The question was at which biaxial strain in the (001) plane YSe (rock salt) would have a Drude plasma energy of 6.604 eV, to within 0.020 eV. Calculations with PBEsol in Quantum ESPRESSO 7.5 were used to answer it. The only settings at which runs could be carried out were -2, -1, 0, +1 and +2 %.

A first run was made at +2 %. It gave 6.329 eV. Since the first run had been at the end of the available settings and its value was too low, the remaining candidates all lay on one side. Running 0 % next gave 6.539 eV. The last two runs, joined by a straight line, pointed to about -0.6 %. Since the nearest available setting was -1 %, the run was made there. It gave 6.615 eV. As this was close enough to 6.604 eV, the search was finished.